# Finding the pressure that gives CoNiB (Fmmm) a chosen density

For CoNiB (Fmmm) we are looking for the pressure that gives a density of 8.9 g/cm³, with a tolerance of 0.1 g/cm³. The calculations use PBEsol in VASP. The list of possible settings is short: 0, 4, 8 and 16 GPa. Nothing outside that list can be run.

At 0 GPa, our first calculation comes out at 8.5 g/cm³. Here the physics tells us where to go: pressure raises the density. Our value is too low, so we step to 8 GPa and get 8.7 g/cm³. A straight line through the last two runs reaches the target at about 16.0 GPa. The nearest setting we can use is 16 GPa, and it gives 8.9 g/cm³. This is close enough to 8.9 g/cm³, and we can stop after three runs.